This entry searches 11 crystals that contain cadmium for a mean nearest-neighbour distance of 2.478 Å, within 0.010 Å. Each candidate is calculated in turn with PBE in VASP.

For all candidates, the mean atomic mass is known in advance. It is listed here.

```
candidate	structure	mean atomic mass (u)
ZnCdHg2S4	Cm	88.40
Cd6TeSe3S2	Cm	91.92
Al2Cd3Pt3	Pmm2	122.05
ZrHfCd2O6	R3	59.05
CaCdF4	R-3m	38.08
Zn3CdTe3S	Pm	90.43
Cd2Hg2TeSe2S	Cmm2	117.95
Mg2Cd2P2BrCl	C2	56.34
Zn2Cd4Se3S3	P-3m1	76.12
TiCdNiCu	P4mm	70.63
SrCd2Sb2	P-3m1	111.19
```

Earlier data on crystals that contain cadmium link the mean atomic mass to the mean nearest-neighbour distance. A higher mean atomic mass there mostly means a larger mean nearest-neighbour distance. This directs the search. Zn2Cd4Se3S3 is calculated first. It gives 2.730 Å. This is too high. A crystal with a lower mean atomic mass is next: CaCdF4, with 38.08 u. It gives 2.382 Å. A straight line through the last two results puts the target at a mean atomic mass of about 48.57 u. Of the candidates left, Mg2Cd2P2BrCl comes nearest, with 56.34 u. It gives 2.480 Å. The search ends with this crystal, after three runs. Its result is within the tolerance.